For GaSb (zinc blende), the volume per atom is to reach 28.22 Å³, within 0.04 Å³. The biaxial strain in the (001) plane needed for this is found with PBEsol calculations in Quantum ESPRESSO 7.5. Values can be obtained at -2.4, -1.6, -0.8 and 0 %, but not in between.

Starting at -2.4 %, the value is 27.71 Å³. The result so far is too low. Since stretching a crystal usually gives it more volume, the next setting is -1.6 %. It gives 27.96 Å³. A straight line through the last two runs reaches the target at about -0.77 %. The nearest setting available is -0.8 %. It gives 28.21 Å³. This lies close enough to the target of 28.22 Å³. The search stops after three runs.